At what volume per atom does the pressure of Zn (Pm-3m) reach 8.6 GPa, within 1.0 GPa? We answer this with LDA calculations in VASP 6.6.1. The calculations can be done at 13.499, 13.657, 13.879, 14.768, 15.41, 15.451, 16.07, 16.488, 16.695 and 17.979 Å³. No other settings are available.

The first try is at 16.488 Å³, and it gives -1.2 GPa. The last value was too low. Since a smaller volume means a higher pressure, the right move is toward 13.879 Å³. The result there is 15.8 GPa.

The linear estimate from the last two runs is about 14.984 Å³. The nearest setting is 14.768 Å³. There we get 8.1 GPa. That is within the tolerance, so the search stops here.